At what biaxial strain in the (100) plane does the mean nearest-neighbour distance of GaSbTeSe2 (C2/m) reach 2.732 Å, within 0.001 Å? We answer this with PBE+D3(BJ) calculations in VASP. Calculations can only be run at the following settings: 0, +1, +2 and +3 %.

Starting at 0 %, we obtain 2.710 Å.

Because stretching a crystal usually moves its atoms apart, a result that is too low calls for a move towards +1 %. That run gives 2.717 Å.

From the last two runs, a linear estimate gives roughly +3.1 %. The run at +3 %, the closest available, yields 2.732 Å.

That is within the tolerance of the target, so the search stops here.